# Finding the biaxial strain in the (001) plane that gives TlSbO2 (P4mm) a chosen band gap

Using PBE+D3(BJ) in Quantum ESPRESSO 7.5, I searched for the biaxial strain in the (001) plane at which TlSbO2 (P4mm) has a band gap of 0.98 eV, with a tolerance of 0.01 eV. It should be said that runs could only be carried out at -2.25, -1.5, -0.75 and 0 %, and no intermediate settings were considered.

At -1.5 %, the first calculation gives 1.04 eV. This is too high. One result is not enough to tell which way to move, so a second run was done at -0.75 %, and it gives 1.09 eV. A linear estimate based on the last two runs gives about -2.40 %. The nearest available setting is -2.25 %, and there the result is 0.99 eV. This is within the tolerance, so the search ended here.

For reference, every run is summarised in the following table in the order it was performed.

```
strain (%)  band gap (eV)
-1.5                 1.04
-0.75                1.09
-2.25                0.99
```